### Searching crystals that contain caesium for a target minimum direct gap

One at a time, 11 crystals that contain caesium are calculated with HSE06@PBE in GPAW until one reaches a minimum direct gap of 6.332 eV, within 0.100 eV. The geometries used here were relaxed with PBEsol in an earlier step. The mean atomic mass is already known for every candidate:

```
candidate,structure,mean atomic mass (u)
Cs2Sr2Br3Cl3,P-4m2,78.71
CsKClF,P4/mmm,56.61
CsLaAu4O8,I-4,84.84
Cs6ZnSnS6,Cm,83.85
Cs2IF,P4/mbm,102.93
Cs4MgAs2Cl12,R-3m,59.54
CsZr2BiO6,P4/mmm,62.03
CsKTe,half-Heusler,99.87
CsRbPt3S4,Fmm2,103.54
Cs2NaInCl6,Fm-3m,61.63
Cs2Ge2Br3Cl3,P-4m2,75.71
```

For crystals that contain caesium, earlier results show mean atomic mass and minimum direct gap mostly moving in opposite directions. A higher mean atomic mass therefore points to a smaller minimum direct gap. For Cs4MgAs2Cl12, the first candidate, the minimum direct gap comes out as 4.163 eV. Too low, so the search moves to a lower mean atomic mass and takes CsKClF (56.61 u), which yields 6.298 eV. The search ends here. This crystal meets the target of 6.332 eV.